The maximum gap near the Fermi level of niobium-doped crystals that contain oxygen: a screening for a specified value

This search aims to identify, among 8 niobium-doped crystals that contain oxygen, one whose maximum gap near the Fermi level equals 3.1 eV within 0.1 eV. The maximum gap near the Fermi level of each candidate is computed individually with r2SCAN+rVV10 in the unnamed code.

Values of the distance to the site's neighbours from earlier calculations are available for all candidates and are collected below.

```
candidate  crystal structure                      defect  mean distance to neighbours (Å)
MnSnO3                   R-3  Nb-doped, cell of 40 atoms                             2.06
CaMo2PbO8                I-4  Nb-doped, cell of 24 atoms                             1.87
ZnSnO3                   R-3  Nb-doped, cell of 40 atoms                             2.02
LaVO4                 P2_1/c  Nb-doped, cell of 24 atoms                             1.85
Bi2SeO2               I4/mmm  Nb-doped, cell of 25 atoms                             2.11
TiNiO3                   R-3  Nb-doped, cell of 40 atoms                             2.01
Sr3V2O8                 R-3m  Nb-doped, cell of 26 atoms                             1.83
Si2N2O                Cmc2_1  Nb-doped, cell of 40 atoms                             1.96
```

For niobium-doped crystals that contain oxygen, the maximum gap near the Fermi level is mostly smaller where the distance to the site's neighbours is larger, according to earlier results. This relation informs the selection.

1. For Nb-doped CaMo2PbO8, the first candidate, the result is 2.2 eV.
2. The result lies below the target. Moving to a smaller distance to the site's neighbours, the next candidate is Nb-doped Sr3V2O8 (1.83 Å), which gives 4.1 eV.
3. A linear estimate through the last two points indicates a distance to the site's neighbours of about 1.85 Å for the target. The remaining candidate nearest to this is Nb-doped LaVO4, at 1.85 Å, which gives 3.9 eV.

The search was closed after three runs. The range in which the sought distance to the site's neighbours should lie, 1.85 Å to 1.87 Å, was inferred from the accumulated results and the guiding rule. No untried candidate falls within it. The closest result was 3.9 eV, obtained for Nb-doped LaVO4.